## Finding the strain along [001] under uniaxial stress that gives Si4GeC3 (Amm2) its desired transverse strain

The aim here is to find the strain along [001] under uniaxial stress at which Si4GeC3 (Amm2) attains a transverse strain of 0.351 %, to within 0.060 %. The answer comes from calculations with PBEsol, run in GPAW 26.7.0. Calculations are available only at the following settings: -2, -1, +1 and +2 %.

Starting at -2 % gives a value of 0.684 %.

It is well established that a crystal that is stretched in one direction usually shrinks across it. As the current result was too high, the setting -1 % was the sensible next choice, and it returned 0.322 %.

This meets the target within the tolerance, and two runs were needed in all.

If the value is interpolated between runs, 0.351 % itself corresponds to roughly -1.08 %.